**Searching crystals that contain hafnium for a target Young's modulus**

Using UPET with PET-OMat-S, we calculate the Young's modulus of 16 crystals that contain hafnium, one at a time, looking for a value of 43 GPa within 10 GPa.

For each candidate the volume per atom is known from earlier work, and the values are shown below.

| candidate | structure | volume per atom (Å³) |
|---|---|---|
| Zr5HfN6 | P2/m | 12.057 |
| ZrHf2Ti2N5 | Cm | 11.047 |
| Hf2Ti2ZnAu | Cm | 18.478 |
| Ba2Mg3ZrHfCo2 | Pm | 25.272 |
| Zr2HfNbSi4 | Pm | 16.988 |
| ZrHfNbN3 | P-3m1 | 11.605 |
| Hf3VWC5 | R3m | 11.326 |
| HfMoN2 | P-6 | 11.627 |
| HfVN2 | P-6 | 10.998 |
| Hf4CdPt | C2/m | 20.590 |
| Hf5TiTe6 | P-62m | 23.280 |
| ScZr2HfN | Cmc2_1 | 19.029 |
| HfVSi | half-Heusler | 19.030 |
| HfNiPt2Si4 | Pm | 15.499 |
| ZrHfAl4C5 | R3m | 12.019 |
| CaHfPN | R3m | 16.660 |

Earlier results for crystals that contain hafnium show that those with a larger volume per atom mostly have a lower Young's modulus, and we use this to guide the choice. We start with Hf3VWC5. Its Young's modulus is calculated to be 440 GPa. Since the value is too high, we try Ba2Mg3ZrHfCo2, whose volume per atom is larger at 25.272 Å³. The result is 51 GPa. That is within the tolerance, so the search ends here after two runs.